Choosing from crystals of space group Cmcm by formation energy

I looked for a crystal among 12 crystals of space group Cmcm with a formation energy of -0.9085 eV/atom within 0.1000 eV/atom, calculating one candidate at a time with PBEsol in VASP 6.6.1.

For every candidate, the mean atomic mass is known in advance:

| candidate | mean atomic mass (u) |
|---|---|
| ZrTiGe | 71 |
| TaSi2 | 79 |
| SrZrO3 | 45 |
| Ag2AuBr3 | 109 |
| Ta3As2P | 121 |
| WMoO5 | 51 |
| GdScCuO4 | 47 |
| Na2FeO4 | 24 |
| NaFeF3 | 27 |
| CaAgPO4 | 35 |
| CaVO3 | 28 |
| CsCu2Br3 | 83 |

The choice of candidates rests on earlier results for crystals of space group Cmcm: those with a higher mean atomic mass mostly have a higher formation energy. The search begins with Ta3As2P, whose formation energy is -0.6482 eV/atom. Above the target. Ag2AuBr3 has a lower mean atomic mass, 109 u, and gives -0.2682 eV/atom. Against the rule of thumb, Ag2AuBr3 moved the value away from the target. The mean atomic mass evidently does not decide alone. I continued from there. Since the value is too high, the next choice is CsCu2Br3, whose mean atomic mass is lower at 83 u. The result is -0.9067 eV/atom. This is the crystal I was looking for, so the search ends here.